Using PBE in VASP 6.6.1, we calculate the lattice parameter a of 10 crystals with the cubic perovskite structure in sequence until one reaches 5.24 Å within 0.03 Å. Known values of mean atomic mass for the candidates are as follows.

| candidate | mean atomic mass (u) |
|---|---|
| RuBrCl3 | 57.5 |
| LiMnCl3 | 33.6 |
| LiSnF3 | 36.5 |
| CaNdAu3 | 155.0 |
| LaNbF3 | 57.8 |
| CsCdF3 | 60.5 |
| CsRuSi3 | 63.6 |
| CrSiB3 | 22.5 |
| KZnF3 | 32.3 |
| NaFeCl3 | 37.0 |

Earlier results for crystals with the cubic perovskite structure show that a higher mean atomic mass mostly goes with a larger lattice parameter a, which guides the choice of candidates. We start with RuBrCl3, which gives 4.78 Å. The value is too low. Next comes CsRuSi3, with a higher mean atomic mass of 63.6 u, giving 4.81 Å. To raise the result, the search moves to a higher mean atomic mass with CaNdAu3 (155.0 u), which gives 5.23 Å. This crystal meets the target of 5.24 Å within the tolerance, so the search stops here.